Runs with optB86b-vdW in VASP determine at which biaxial strain in the (10-10) plane the band gap of Sc3AlN4 (R-3m) comes to 0.193 eV, within 0.009 eV. The calculations use structures relaxed with PBEsol. Calculations are available only at -0.75, 0, +0.75 and +1.5 %.

We start at 0 % and obtain 0.214 eV. The value is too high. With a single run the direction is unclear, so a second run is made at +0.75 %. It gives 0.247 eV.

By linear estimate from the last two runs, the target lies at about -0.48 %. The run at -0.75 %, the nearest setting available, gives 0.168 eV. The target of 0.193 eV lies between the results for -0.75 % and 0 %, which are neighbouring settings, yet neither result is within tolerance. The search ends without a match. The nearest result, 0.214 eV, comes from 0 %. Linear interpolation places the target at about -0.34 %.